# Locating a desired value of Young's modulus among crystals that contain lithium

To find which of 13 crystals that contain lithium reaches a Young's modulus of 68.2 GPa to within 5.0 GPa, candidates were calculated in turn using MACE-MPA-0 as implemented in MACE. The candidates and their mean nearest-neighbour distance, as known from earlier calculations, are set out below.

| candidate | structure | mean nearest-neighbour distance (Å) |
|---|---|---|
| Li3Pb | Fm-3m | 2.9210 |
| Li2HgSiTeSe3 | Cc | 2.4468 |
| LiGaSe2 | I-42d | 2.4807 |
| NaLiIr2O4 | P2/m | 2.1555 |
| LiFePt2 | P4/mmm | 2.6425 |
| LiGaPb2O6 | P-31m | 2.0874 |
| BaLi5 | P6/mmm | 3.1501 |
| SrLi2MgAsPO8 | P3 | 1.7923 |
| Li8Se3S | Pm-3m | 2.5544 |
| LiAg2Sn | P4_2/mmc | 2.8184 |
| Li2HgSiTeSe3 | P1 | 2.4547 |
| Li2ZnSnS4 | I-42m | 2.4028 |
| Li6NCl3 | P-3m1 | 2.2709 |

Among crystals that contain lithium, a larger mean nearest-neighbour distance has in earlier results mostly gone with a lower Young's modulus, which served as a guide in choosing the next candidate.

The search begins with LiAg2Sn, which gives 38.5 GPa. This is too low, so a crystal with a smaller mean nearest-neighbour distance is taken next: Li8Se3S, with a mean nearest-neighbour distance of 2.5544 Å. It gives 65.0 GPa. This crystal is therefore the one that was sought, and the search ended there.